### Ga3AlN4 (P-43m): the biaxial strain in the (001) plane required for a specified mean nearest-neighbour distance

The aim was to find the biaxial strain in the (001) plane at which the mean nearest-neighbour distance of Ga3AlN4 (P-43m) reached 1.9103 Å within 0.0007 Å. This was determined from PBEsol calculations in VASP. The grid of settings comprised -0.8, 0, +0.8 and +1.6 % only.

The first run, at 0 %, gave 1.9148 Å. The run so far had given a value that was too high. The next setting, −0.8 %, was taken on the side indicated because stretching a crystal usually moves its atoms apart. It yielded 1.9101 Å. With this result inside the tolerance, the search ended. An interpolation of the results indicated that exactly 1.9103 Å would be obtained at roughly −0.766 %.